The aim is to find, among 15 crystals that contain aluminium, one with a formation energy of -1.406 eV/atom to within 0.050 eV/atom. Each candidate is calculated in turn with LDA in CP2K.

Earlier calculations already provide the volume per atom for every candidate, listed here.

```
candidate    structure  volume per atom (Å³)
Al2In2BiAs3       Amm2                26.833
AlBP2              R3m                15.492
ScAlCu2O4         P2/m                10.920
Al2GaNi2          P3m1                12.953
Al2In2As3P         R3m                24.236
Al2GaInP4        P-4m2                21.056
AlAs          wurtzite                22.318
Mg3Al2Si3N8         Pm                10.393
AlSb              Pa-3                25.866
Al2Sb2AsP3        P3m1                24.437
AlGaIn2Sb4       P-4m2                30.786
AlTlPN             R3m                16.774
AlIn3Se4         I-42m                24.868
Al8P7N             R3m                18.704
AlGa4In3Sb8         Pm                30.044
```

The choice is guided by earlier results for crystals that contain aluminium: where the volume per atom is larger, the formation energy is mostly higher as well.

We begin with Al2In2As3P, which gives -0.340 eV/atom. To bring the value down, the next candidate has a smaller volume per atom. This is Al2GaNi2 at 12.953 Å³, giving -0.596 eV/atom. Too high. The next choice is Mg3Al2Si3N8, whose volume per atom of 10.393 Å³ is smaller, and its result is -1.409 eV/atom. The result is close enough to -1.406 eV/atom, and this crystal completes the search.